## Finding the biaxial strain in its plane that gives HfSeO (single layer) a chosen mean nearest-neighbour distance

Using rVV10 in Quantum ESPRESSO 7.5, we search for the biaxial strain in its plane at which the mean nearest-neighbour distance of HfSeO (single layer) equals 2.3513 Å, give or take 0.0010 Å. Since calculations could be done at 0, +0.5, +1 and +2 % only, the question must be answered among these values.

We begin at +2 % and obtain 2.3627 Å. +0.5 % is the next choice: the value is too high, and stretching a crystal usually moves its atoms apart. It yields 2.3458 Å.

Fitting a straight line to the last two runs puts the target at about +0.99 %. We take +1 %, as close as we can get, and find 2.3514 Å. This lies within the tolerance, so 2.3513 Å counts as reached after three runs in total.